Setting the minimum direct gap of Na2Se (antifluorite) through the biaxial strain in the (110) plane

At what biaxial strain in the (110) plane does the minimum direct gap of Na2Se (antifluorite) reach 1.960 eV, to within 0.009 eV? This is answered with a series of LDA calculations in SIESTA. The permitted settings are fixed at -2, -1, 0, +1 and +2 %, and no other values can be requested.

The first run, at 0 %, gives 2.113 eV. Since the value is too high and one run gives no sense of direction, -2 % is tried next. The result is 2.140 eV.

Since the result moved away from the target, +2 %, on the opposite side, is tried next and gives 1.956 eV. As this falls within the tolerance, the search is complete after three runs. By interpolation, the setting giving exactly 1.960 eV is about +1.95 %.

For reference, the runs are tabulated below in the sequence in which they were made.

\begin{tabular}{lr}
\hline
strain (\%) & minimum direct gap (eV) \\
\hline
0 & 2.113 \\
-2 & 2.140 \\
2 & 1.956 \\
\hline
\end{tabular}